Which of 12 crystals that contain tin has a minimum direct gap of 0.8 eV, within 0.1 eV? We calculated the minimum direct gap for one candidate at a time with BLYP in SIESTA 5.4.2. All structures were relaxed with r2SCAN before these calculations. For all candidates the mean atomic mass is already available:

```
candidate	structure	mean atomic mass (u)
SnPbO3	cubic perovskite	74.8
SnC	P6_3mc	65.4
HfSi2SnO8	Imm2	40.1
Ti4PdPt3Sn4	P-43m	113.2
CdSiGeSnO7	P1	40.3
SrSn2PbO6	P-6m2	62.8
Ba3TiSn2O9	P4/mmm	56.1
Ca2SnO4	Pbam	37.6
CsLaSn2O6	P4/mmm	60.5
SnSiO4	P-3m1	35.1
SnPb4Te3S2	R-3m	139.4
Si3SnO8	Cmmm	27.6
```

Going by earlier results for crystals that contain tin, candidates with a higher mean atomic mass should mostly have a smaller minimum direct gap, so the choice is made on that basis.

For SnC, the first candidate, the minimum direct gap is 1.0 eV.

That is too high, so next is a crystal with a higher mean atomic mass: SnPbO3, at 74.8 u. It gives 2.1 eV.

For SnPbO3 the value went the wrong way despite the rule of thumb, which shows that the mean atomic mass does not decide everything. We carried on. Since the value exceeded the target, the next candidate was chosen with a higher mean atomic mass. The calculation for Ti4PdPt3Sn4 (113.2 u) yielded 0.8 eV.

This crystal matches the target of 0.8 eV, and the search stops.